Search over biaxial strain in the (0001) plane for MgFe4NiO8 (R3m), target maximum atomic spin moment 3.75 μB within 0.01 μB, using BLYP in SIESTA. Relaxation of the structures was done earlier, with r2SCAN. Only -2.4, -1.6, -0.8 and 0 % are available as settings.

At 0 % the result is 3.83 μB. Value too high at the extreme setting of the first run. That leaves settings on one side only. Next: -0.8 %, giving 3.79 μB. By a linear estimate the target lies at about -1.60 %. Next run at -1.6 %, the nearest setting: 3.75 μB. This lies within tolerance. No further runs are needed.

The runs described above are listed below in the order they were made.

| strain (%) | max. spin moment of an atom (μB) |
|---|---|
| 0 | 3.83 |
| -0.8 | 3.79 |
| -1.6 | 3.75 |